**Finding the pressure that gives AlGaBN3 (P3m1) the right minimum direct gap**

The question is which pressure gives AlGaBN3 (P3m1) a minimum direct gap of 4.94 eV, within a tolerance of 0.02 eV. Each step is a calculation with G0W0@PBEsol, carried out in VASP. The crystal structures used here had previously been brought to equilibrium with PBE. Runs are available at 0, 4, 8 and 12 GPa and at no other settings.

At 4 GPa, the opening run comes out at 4.74 eV. This result is below the target, and one run alone cannot show which way the setting should move, so the next run is made at 8 GPa, giving 4.87 eV. Fitting a straight line to the last two points puts the target near 10.2 GPa. At 12 GPa, the nearest setting available, the result is 4.99 eV. The search closes without a match. The target of 4.94 eV lies between the results for 8 GPa and 12 GPa, two adjacent settings, but both miss by more than the tolerance allows. Of the pair, 12 GPa comes nearest with 4.99 eV. Interpolating linearly between them puts the target at about 10.3 GPa.